**Searching crystals that contain indium for a given band gap**

The workflow calculates the band gap of 13 crystals that contain indium, one at a time. It stops when a result lies within 0.100 eV of 0.633 eV. The calculations use HSEsol in VASP. The structures used here come from a prior relaxation with PBE. The mean atomic mass of every candidate is already known and is listed below.

| candidate | structure | mean atomic mass (u) |
|---|---|---|
| Al3In3SbAs2P3 | Pm | 65.8 |
| In6Sb5As | P-4m2 | 114.4 |
| InCu7O4 | P2/m | 52.0 |
| AlIn2AsP2 | P3m1 | 65.6 |
| ScAlIn2O6 | P-6m2 | 39.8 |
| YAl2InO6 | R32 | 35.4 |
| Al5In3As2P6 | C2 | 50.9 |
| ScInSi2O7 | C2 | 29.8 |
| AlInAsP | P3m1 | 61.9 |
| GaIn2As2P | P3m1 | 80.0 |
| AlInCu2O4 | P-3m1 | 41.6 |
| YSc2InN4 | I4/mmm | 43.7 |
| GaInN2 | P3m1 | 53.1 |

For crystals that contain indium, earlier results show a trend. Where the mean atomic mass is higher, the band gap is mostly smaller. The choice of candidates follows this trend.

The search begins with In6Sb5As, which gives a band gap of 0.000 eV.

This result is too low. The next candidate therefore has a lower mean atomic mass. It is GaIn2As2P, with a mean atomic mass of 80.0 u. Its result is 0.158 eV.

The result lies below the target. The search moves to a lower mean atomic mass. The next candidate is Al3In3SbAs2P3, with 65.8 u. It yields 0.583 eV.

This crystal meets the tolerance. The search among candidates is complete.